The search covered 11 crystals of three elements, and the aim was an effective hole mass of 1.7 mₑ, within 0.1 mₑ. The effective hole mass was obtained for each candidate in turn with mBJ in VASP. The calculations started from structures that had already been relaxed with r2SCAN. Values of the band gap, known for each candidate from earlier work, are given in the table below.

| candidate | band gap (eV) |
|---|---|
| AlInSe3 (R-3) | 1.022 |
| Sc3Ga2N5 (I4/mmm) | 1.491 |
| InPO4 (Cmmm) | 3.017 |
| Th2TeN2 (I4/mmm) | 2.254 |
| La2Si2O7 (C2/m) | 4.930 |
| Ga3AlN4 (Cm) | 3.501 |
| Ga2CdS4 (spinel) | 2.742 |
| MgCd3O4 (Pm) | 2.056 |
| TlGeI3 (R3m) | 1.204 |
| MnSO4 (Cmcm) | 4.031 |
| HfZnN2 (I4_1/amd) | 1.977 |

Previous results had indicated that, among crystals of three elements, a larger band gap usually meant a larger effective hole mass, and candidates were chosen with this in view. For Sc3Ga2N5, the first candidate, the effective hole mass was 0.4 mₑ. The result fell short of the target, and a candidate with a larger band gap was chosen, Ga3AlN4 at 3.501 eV. This gave 0.7 mₑ. Since the result was too low, the search moved to La2Si2O7, a crystal with a larger band gap of 4.930 eV. Its value was 2.9 mₑ. By a linear estimate through the last two results, the target lay at a band gap of about 4.151 eV. Of those not yet calculated, MnSO4, at 4.031 eV, came closest. It gave 1.7 mₑ. The crystal examined last was accordingly the one being looked for.